The aim is to find the strain along [010] under uniaxial stress at which Al2O3 (C2/m) has an effective hole mass of 4.091 mₑ, within 0.020 mₑ. The runs use LDA in VASP 6.6.1. The possible settings are -1.6, -0.8, 0, +0.8 and +1.6 %. Values between them were not calculated.

The first run is made at 0 %. The result is 3.972 mₑ.

The value is below the target. The direction is not yet known, so a second run follows at +0.8 %. The result is 4.088 mₑ. This is close enough to the target. The search took two runs in all.